Searching crystals that contain magnesium for a crystal with a wanted band gap

Which of 14 crystals that contain magnesium has a band gap of 3.9 eV, within 0.2 eV? We calculate the band gap one candidate at a time with r2SCAN in VASP. We used structures previously relaxed at the PBE level.

For all candidates, the mean atomic mass is known in advance:

| candidate | mean atomic mass (u) |
|---|---|
| MgAuP (Pnma) | 84 |
| MgCu2O4 (I4_1/a) | 31 |
| MgTiHg6 (P-6m2) | 159 |
| Mg2ZnCdSn4O12 (Pm) | 45 |
| MgMnTeO (Pm) | 56 |
| Ca2MgCdF8 (Pmm2) | 31 |
| Mg2ZrHfO6 (P4/mmm) | 41 |
| MgHfO3 (Cmce) | 50 |
| MgTi11Si8 (P4/m) | 39 |
| Mg4SiSnO8 (C2/m) | 27 |
| MgZn2O3 (Ama2) | 34 |
| MgO (P6_3/mmc) | 20 |
| MgHfO3 (R3c) | 50 |
| Mg2SiO4 (I4/mmm) | 20 |

Since earlier results for crystals that contain magnesium mostly pair a higher mean atomic mass with a smaller band gap, we choose candidates accordingly. Mg4SiSnO8 comes first, and its band gap is 3.6 eV. Since the value falls short, we try MgO, whose mean atomic mass is lower at 20 u. It gives 3.9 eV. This crystal fits the search, and no further candidates need to be checked.